Task: find which of 9 crystals of space group P4/nmm has a band gap of 5.9 eV, within 0.2 eV. Band gap is calculated one candidate at a time with HSE06 in the unnamed code. Structural relaxation was done separately, with PBE, before these runs. Mean atomic mass is already known for each candidate:

```
candidate   mean atomic mass (u)
FeAuSeO                    86.95
YClO                       46.79
ScInN2                     46.95
LaClO                      63.45
ZrSiTe                     82.30
InAlN2                     42.45
BaSrTiRuO6                 46.99
ScClO                      32.13
ReMoO6                     47.27
```

Among crystals of space group P4/nmm, a higher mean atomic mass has mostly gone with a smaller band gap in earlier results. The search uses this to choose candidates.

1. Candidate one, FeAuSeO, yields 0.0 eV.
2. The value is too low. ReMoO6, whose mean atomic mass is lower at 47.27 u, gives 0.0 eV.
3. The result is below target. Next is ScClO, with a lower mean atomic mass of 32.13 u, giving 5.8 eV.

The target is met within the tolerance, and this crystal ends the search.